**Share of Ti replaced by Zr and the lattice parameter a of HfTi3NbN5 (Imm2)**

The task is to find the share of Ti replaced by Zr that brings the lattice parameter a of HfTi3NbN5 (Imm2) to 3.0566 Å. A deviation of up to 0.0070 Å is accepted. We use PBEsol in SIESTA. We can compute results at 0, 33.3, 66.7 and 100 %, and at no other setting.

The search begins at 66.7 %, with a result of 3.1456 Å. The result exceeds the target. We need a second point to find the direction. At 0 % we get 3.0530 Å. This meets the target of 3.0566 Å within the tolerance. The search ends after two runs. Between the runs, the value should equal 3.0566 Å at about 2.6 %.